This example searches among 11 films with (010) faces. The goal is an electron affinity of 1.69 eV, within 0.09 eV. Each run calculates one candidate with HSE06@PBE in GPAW 26.7.0. The structures used here come from an earlier relaxation with PBE.

Each candidate's band gap is known from earlier calculations and is shown in the table.

```json
[
  {"candidate": "TaNbO5(010)", "crystal structure": "P2_1/m", "film": "3.9 Å", "band gap (eV)": 4.690},
  {"candidate": "Na2ZnGeO4(010)", "crystal structure": "C2/m", "film": "7.6 Å", "band gap (eV)": 2.979},
  {"candidate": "Si7Ge(010)", "crystal structure": "Cmm2", "film": "14.2 Å, H-capped", "band gap (eV)": 1.051},
  {"candidate": "Li2ZrO3(010)", "crystal structure": "C2/c", "film": "13.6 Å", "band gap (eV)": 4.838},
  {"candidate": "SnSiO4(010)", "crystal structure": "Cmmm", "film": "9.8 Å", "band gap (eV)": 2.883},
  {"candidate": "Si2Ge3Sn(010)", "crystal structure": "Imm2", "film": "18.4 Å, H-capped", "band gap (eV)": 0.952},
  {"candidate": "HfO2(010)", "crystal structure": "P2_1/c", "film": "5.2 Å", "band gap (eV)": 3.460},
  {"candidate": "YAl3N4(010)", "crystal structure": "Cm", "film": "4.9 Å", "band gap (eV)": 2.612},
  {"candidate": "AlGaInAs3(010)", "crystal structure": "Imm2", "film": "10.4 Å", "band gap (eV)": 1.422},
  {"candidate": "Li2AlGaO4(010)", "crystal structure": "C2/m", "film": "7.2 Å", "band gap (eV)": 4.230},
  {"candidate": "GaInS3(010)", "crystal structure": "Cm", "film": "5.8 Å", "band gap (eV)": 2.968}
]
```

To choose, we look at earlier results for films with (010) faces. There, a smaller electron affinity mostly goes with a larger band gap.

1. For YAl3N4(010), the first candidate, we get 2.54 eV.
2. The value is above the target. The next candidate should have a larger band gap. We take HfO2(010), whose band gap is 3.460 eV. The result is 1.67 eV.

This is the crystal sought. We found it after two runs.